Target volume per atom: a search among crystals of three elements

The question is which of 13 crystals of three elements has a volume per atom of 15.9 Å³, within 0.7 Å³. We calculate the volume per atom one candidate at a time with PBE in VASP. The mean atomic mass of each candidate is already known and is listed below.

| candidate | structure | mean atomic mass (u) |
|---|---|---|
| MgTi2N | Cmmm | 33.5 |
| WBr2F2 | P-3m1 | 76.3 |
| Tl2B6Te | Fm-3m | 66.8 |
| YTl4P | F-43m | 156.2 |
| B2SbI3 | P-4m2 | 87.3 |
| TaPd2Ge3 | P6/mmm | 101.9 |
| SrAlO | P6_3/mmc | 43.5 |
| PdIrSi4 | I4_1/amd | 68.5 |
| GdIrF | P4/nmm | 122.8 |
| TiSiTe4 | Cmmm | 97.7 |
| Zn3BiO | P-62m | 84.2 |
| SrAl4Bi2 | I4/mmm | 87.6 |
| HfSi3O2 | Cmcm | 49.1 |

Earlier results for crystals of three elements show that a higher mean atomic mass mostly goes with a larger volume per atom. We use that to guide the choice.

First up is Zn3BiO, with a volume per atom of 21.3 Å³. That is too high, so we move to a crystal with a lower mean atomic mass: Tl2B6Te, at 66.8 u. It gives 16.0 Å³. This crystal fits the requirement, which wraps up the search after two runs.